r2SCAN calculations in VASP are run on 9 crystals of space group C2/m that contain oxygen, one at a time, until one shows a minimum direct gap of 1.862 eV within 0.070 eV.

Earlier calculations give the formation energy of each candidate:

| candidate | formation energy (eV/atom) |
|---|---|
| LaScAu2O4 | -2.3857 |
| ZrSi3O8 | -2.9699 |
| HfSi3O8 | -3.0254 |
| MgZnSiO4 | -2.6059 |
| TiSi3O8 | -2.9653 |
| AlGaCu2O4 | -1.9279 |
| Sc2Sn2O7 | -2.6318 |
| Ba2BiSbO6 | -2.2942 |
| Ti4Pb2O9F2 | -3.0113 |

The choice follows a trend from earlier results for crystals of space group C2/m that contain oxygen: where the formation energy is higher, the minimum direct gap is mostly smaller.

1. For Ti4Pb2O9F2, the first candidate, the calculated minimum direct gap is 3.029 eV.
2. Since the value exceeds the target, we pick LaScAu2O4, with a higher formation energy of -2.3857 eV/atom. Its result is 2.721 eV.
3. The last result is above the target, so AlGaCu2O4 follows, whose formation energy of -1.9279 eV/atom is higher. It yields 1.902 eV.

With this result, the crystal fits the target of 1.862 eV, and no further candidates are needed. The search took three runs.